To find which of 8 crystals with the spinel structure has a bulk modulus of 199 GPa within 5 GPa, I calculated the candidates one by one with PBEsol in the unnamed code. Earlier calculations provide the mean nearest-neighbour distance for each candidate, as listed in the following table.

| candidate | mean nearest-neighbour distance (Å) |
|---|---|
| In2FeS4 | 2.378 |
| MgIn2O4 | 2.076 |
| Al2CuO4 | 1.917 |
| MgV2O4 | 1.965 |
| In2CuO4 | 2.059 |
| Ni2CuO4 | 1.920 |
| Ga2CuO4 | 1.972 |
| Cr2CdSe4 | 2.527 |

I picked the next candidate using a trend seen in earlier results for crystals with the spinel structure, where those with a larger mean nearest-neighbour distance mostly have a lower bulk modulus.

Starting with Ga2CuO4, I obtain 184 GPa.

To raise the result, I turned to Al2CuO4, which has a smaller mean nearest-neighbour distance of 1.917 Å. Its result is 199 GPa.

That is within the tolerance of the target, and I stopped the search at this crystal.